Candidates: 14 crystals of 5 elements. Target: a formation energy of -0.817 eV/atom, within 0.100 eV/atom. Method PBEsol, code Quantum ESPRESSO 7.5, one candidate per run. The volume per atom of each candidate is known from previous calculations:

```
candidate      structure  volume per atom (Å³)
Li3AlGa2SO5           P1                   9.8
Hf4Si2GeSnO16      P-4m2                  11.6
Al2In2SbAsP2        Pmm2                  25.4
Li2MgSiSe3S           Cm                  22.2
AlGaIn2S5O            Cm                  18.9
SrZrSnPbO6        P4/mmm                  13.8
BaCaZrHfO6           I-4                  13.7
Ni2PdPtRu2Si3       Amm2                  12.6
YInMoSiS8          I-4m2                  23.6
ScAlGaInSe6           R3                  22.6
Al2Ga4SbAs4P          C2                  23.2
Ca2Hf4ZnSnO12       Immm                  12.5
CsPbIBrCl           Pmmm                  41.4
Ag2Bi2TeSCl4        Amm2                  25.5
```

For crystals of 5 elements, previous results link a larger volume per atom to a higher formation energy in most cases, which informs the next choice.

1. The search starts with YInMoSiS8, which gives -0.667 eV/atom.
2. The value is above the target, so ScAlGaInSe6 comes next. Its volume per atom, 22.6 Å³, is smaller, and its result is -0.815 eV/atom.

The target value -0.817 eV/atom is met by this crystal, and the search stops.